The aim is a lattice parameter c of 3.1314 Å for VB2 (P6/mmm), within 0.0200 Å. The share of V replaced by Mo required is searched for with PET-OMAD-S in UPET 0.3.1. No settings other than 0, 33.3, 66.7 and 100 % were considered in the runs.

At 100 %, the first run yields 3.2793 Å. Since the value at the extreme setting was already too high, the search is limited to the settings on one side. 33.3 % is tried next and gives 3.0842 Å.

The target is enclosed by the runs at 33.3 % and 100 %. The setting 66.7 %, between them, is therefore tried, giving 3.1852 Å. Neither 33.3 % nor 66.7 %, adjacent among the available settings, gives a result within the tolerance, although the target of 3.1314 Å lies between them. The closest result, 3.0842 Å, is obtained for 33.3 %. The target would be reached at about 49 % on a linear estimate.

The complete sequence of runs is given in the table below.

\begin{tabular}{lr}
\hline
share replaced (\%) & c (Å) \\
\hline
100 & 3.2793 \\
33.3 & 3.0842 \\
66.7 & 3.1852 \\
\hline
\end{tabular}